We look for a formation energy of -0.6559 eV/atom, within 0.0400 eV/atom, among 8 crystals that contain nitrogen. Each candidate is calculated separately. The method is PET-OMAD-S, the program UPET 0.3.1.

The volume per atom of every candidate is known from earlier calculations. Here they are.

| candidate | structure | volume per atom (Å³) |
|---|---|---|
| GaInB6P4N4 | Cm | 11.6 |
| HfSi5N8 | F-43m | 9.2 |
| HfV5CN5 | P3m1 | 9.0 |
| In4SbP2N | P-4m2 | 24.4 |
| Al2GaPN2 | P3m1 | 13.6 |
| MgZnW2N4 | Imm2 | 9.7 |
| YGa2N3 | P-3m1 | 11.0 |
| Hf3Ge3N8 | R3 | 13.2 |

Among crystals that contain nitrogen, a larger volume per atom mostly goes with a higher formation energy. Earlier results show this. It guides our choice.

Our first choice is MgZnW2N4. The calculated formation energy is -0.7657 eV/atom. This is too low. So we pick a crystal with a larger volume per atom: YGa2N3, with 11.0 Å³. It gives -0.6348 eV/atom. So this is the crystal we were looking for.